This section locates, by PBEsol calculations in VASP, the biaxial strain in the (001) plane for which the volume per atom of LaYO3 (C2/m) equals 14.699 Å³ within 0.030 Å³. Calculations are available only at -3, -2, -1 and 0 %.

The calculation at -1 %, the starting point, gives 14.472 Å³. The value so far is too low. Since stretching a crystal usually gives it more volume, the next run used 0 %, which gave 14.687 Å³. With this, the search for 14.699 Å³ is complete after two runs.